The task: find the thickness of a film with (11-20) faces at which InCuO2 (R-3m) has a band gap of 0.378 eV, to within 0.005 eV. We compute with PBEsol in VASP. Runs are possible at 5, 6.6, 8.3 and 9.9 Å, and at no other setting.

We start at 9.9 Å and obtain 0.298 eV. Since the first run sits at the end of the range and falls short, the next step goes the only way left. We try 6.6 Å and obtain 0.377 eV. This matches the target 0.378 eV within the tolerance, so no further run is needed. The search uses two runs.